Biaxial strain in the (001) plane required for a target density in MgAgSb (half-Heusler)

The question considered is which biaxial strain in the (001) plane brings the density of MgAgSb (half-Heusler) to 6.274 g/cm³, with a tolerance of 0.007 g/cm³. It is answered by PBEsol calculations in VASP. Calculations are available only at the following settings: -1.2, 0, +1.2 and +2.4 %.

The search begins at +1.2 %, where the result is 6.176 g/cm³.

As stretching a crystal usually lowers its density, and the value obtained so far was too low, the search continued with −1.2 %. The result was 6.269 g/cm³.

The result is close enough to 6.274 g/cm³, so no further runs are needed. The search took two runs.